The aim here is a volume per atom of 10.09 Å³ for Mn3SiN (Pm-3m), to within 0.02 Å³, by adjusting the pressure. Each trial is a calculation with PBE in the unnamed plane-wave code. The calculations can only be carried out at a fixed set of settings, namely -2, -1, 0, 0.3, 0.7, 1.5, 3, 5, 7.5 and 10 GPa.

The first run, at 1.5 GPa, gives 10.23 Å³.
It is known that pressure lowers the volume per atom. Because the result obtained so far is too high, the next run uses 10 GPa, and it yields 9.92 Å³.
Drawing a straight line through the two most recent results points to about 5.34 GPa. We take the closest setting, 5 GPa, and get 10.10 Å³.
The value now falls within the accepted range around the target, so the search is complete after three runs.